## Searching among crystals that contain aluminium for a prescribed bulk modulus

The question here is which of 12 crystals that contain aluminium has a bulk modulus of 208.98 GPa, within 6.00 GPa. The bulk modulus is calculated with LDA in SIESTA, for one candidate at a time.

Earlier calculations provide the formation energy for every candidate, as collected below.

| candidate | formation energy (eV/atom) |
|---|---|
| InAlSb2 (R3m) | -0.118 |
| YAlN2 (R-3m) | -1.878 |
| Al4TeSe2S (R3m) | -0.655 |
| Al2CuAgS4 (I-4) | -0.897 |
| Al2CoCu (Heusler) | -0.423 |
| AlSiPS (P3m1) | -0.573 |
| AlCdS2F (P4/mmm) | -1.452 |
| AlBAsN (R3m) | -0.833 |
| AlAuTe2 (I-42d) | -0.128 |
| AlNi (CsCl type) | -0.721 |
| AlAs (zinc blende) | -0.499 |
| Al2Cu2TeS3 (C2) | -0.771 |

Earlier results for crystals that contain aluminium show that those with a higher formation energy mostly have a lower bulk modulus. This guides the choice among the candidates.

The search starts with Al2CoCu, and the result is 168.23 GPa.

To raise the result, a crystal with a lower formation energy is chosen, namely Al2Cu2TeS3 at -0.771 eV/atom, and it yields 86.28 GPa.

That Al2Cu2TeS3 moves the result away from the target runs against the rule of thumb and indicates that more than the formation energy is involved. The search continues from here. Being too low, this points towards a lower formation energy. The candidate YAlN2, with a formation energy of -1.878 eV/atom, gives 205.09 GPa.

That agrees with 208.98 GPa within the tolerance, so this crystal is the one we were looking for.